**Selection of a crystal by minimum direct gap from crystals of space group I-4 that contain tellurium**

One candidate at a time, LDA calculations in GPAW 26.7.0 give the minimum direct gap of 8 crystals of space group I-4 that contain tellurium, until one reaches 0.6 eV within 0.1 eV. The underlying structures come from a prior relaxation with r2SCAN.

The mean atomic mass of each candidate is already known:

| candidate | mean atomic mass (u) |
|---|---|
| Cd5Te4Se | 115.14 |
| AlGaCdTe4 | 102.79 |
| Al2CuAgTe4 | 91.97 |
| AlTlCdTe4 | 122.02 |
| ScAlCdTe4 | 99.25 |
| AlInCdTe4 | 109.23 |
| BeTeO4 | 33.43 |
| InCu2BTe4 | 95.39 |

Earlier results for crystals of space group I-4 that contain tellurium show that those with a higher mean atomic mass mostly have a smaller minimum direct gap, which guides the choice. Al2CuAgTe4 comes first and gives 0.9 eV. Since the value exceeds the target, AlGaCdTe4 follows, with a higher mean atomic mass (102.79 u) and a result of 1.4 eV. The result for AlGaCdTe4 runs against the rule of thumb and away from the target, showing that more than the mean atomic mass counts. The search goes on. Since the value exceeds the target, AlTlCdTe4 follows, with a higher mean atomic mass (122.02 u) and a result of 0.6 eV. With the target of 0.6 eV met within tolerance, this crystal ends the search. In total, three runs were made.